Candidates among carbon-doped crystals that contain germanium for a wanted maximum gap near the Fermi level

The target was a maximum gap near the Fermi level of 0.35 eV, within 0.05 eV. The candidates were 10 carbon-doped crystals that contain germanium. I calculated one at a time, with PBEsol in GPAW 26.7.0. Below is what earlier calculations give for the distance to the site's neighbours of each candidate.

| candidate | crystal structure | defect | mean distance to neighbours (Å) |
|---|---|---|---|
| Ge3N4 | I-43d | C-doped, cell of 28 atoms | 1.9099 |
| Si3Ge3N8 | Cc | C-doped, cell of 28 atoms | 1.8633 |
| Si2GeN4 | Imma | C-doped, cell of 28 atoms | 1.9420 |
| Ge2PBr | – | C-doped, sheet, cell of 32 atoms | 2.0489 |
| Si3Ge | R3m | C-doped, cell of 48 atoms | 1.9986 |
| GeTe | Cm | C-doped, −1.5% biaxial strain in the (11-20) plane, cell of 32 atoms | 2.8612 |
| Si5Ge3 | R3m | C-doped, cell of 48 atoms | 2.0673 |
| SiGe | I-4m2 | C-doped, −0.8% biaxial strain in the (001) plane, cell of 30 atoms | 2.0275 |
| Ge2TeS | Cm | C-doped, cell of 36 atoms | 2.6969 |
| SiGe5N8 | Pm | C-doped, cell of 28 atoms | 1.8912 |

Earlier results for carbon-doped crystals that contain germanium show that those with a larger distance to the site's neighbours mostly have a smaller maximum gap near the Fermi level. I used that to pick the next candidate.

I started with C-doped GeTe, which gave 0.25 eV.

That falls short. A crystal with a smaller distance to the site's neighbours should help, so I ran C-doped Si5Ge3, whose distance to the site's neighbours is 2.0673 Å. It gave 0.29 eV.

Too low. Next was C-doped SiGe, with a smaller distance to the site's neighbours of 2.0275 Å. The result was 0.36 eV.

This one fits, so I stopped here.